### Determination of the pressure that gives Al2O3 (R-3c) a prescribed lattice parameter a

For Al2O3 (R-3c), the pressure is sought at which the lattice parameter a equals 4.736 Å, within 0.002 Å. Calculations with PET-OMAD-S+D3(BJ), carried out in UPET, provide the answer. The available settings are restricted to 0, 2, 4 and 6 GPa, and no intermediate values can be computed.

Starting at 0 GPa, one obtains 4.752 Å.

At this stage the result is too high. It is known that pressure usually shortens the lattice parameters, and the search therefore moves to 4 GPa, where the value is 4.728 Å.

A straight line through the last two runs reaches the target at about 2.7 GPa. The nearest available setting is 2 GPa, which gives 4.740 Å.

For the neighbouring settings 2 GPa and 4 GPa, the results lie on either side of the target of 4.736 Å. Neither is close enough to it. A linear estimate puts the target at about 2.7 GPa, and the closest of the available settings is 2 GPa, which gives 4.740 Å.

The table below records each run in the sequence in which it was performed.

```
pressure (GPa)	a (Å)
0	4.752
4	4.728
2	4.740
```